Screening crystals that contain molybdenum by formation energy

Here the search runs over crystals, not settings: 12 crystals that contain molybdenum, each calculated in turn with PBEsol in VASP, until one has a formation energy of -2.7843 eV/atom within 0.1000 eV/atom.

Each candidate's mean atomic mass is already available:

```
candidate     structure  mean atomic mass (u)
AlMo4C3        P6_3/mmc                  55.9
Ca2TiMoO6        P4/mmm                  32.0
ZrMo2O8            C2/m                  37.4
NbMo2N3             P-6                  54.5
NiMoSi     half-Heusler                  60.9
W2Mo               Fmmm                 154.5
NaLaMoO5         P4/nmm                  42.2
Nb2Co7Mo4           R3m                  75.5
CoRu2Mo           P-6m2                  89.3
WMo                Pmmm                 139.9
NbCrMo2N4          P2/m                  49.1
HfTi2MoO8          Cmmm                  41.5
```

For crystals that contain molybdenum, earlier results suggest that the formation energy is mostly higher when the mean atomic mass is higher. We let this guide the search.

First comes NiMoSi: -0.0087 eV/atom. Since the value is too high, the next candidate has a lower mean atomic mass: ZrMo2O8 with 37.4 u, giving -2.4273 eV/atom. The last two results give a linear estimate of about 33.9 u for the mean atomic mass. Of the remaining crystals, Ca2TiMoO6, at 32.0 u, is nearest, and it gives -2.8449 eV/atom. That is close enough to the target of -2.7843 eV/atom, so this crystal is the answer.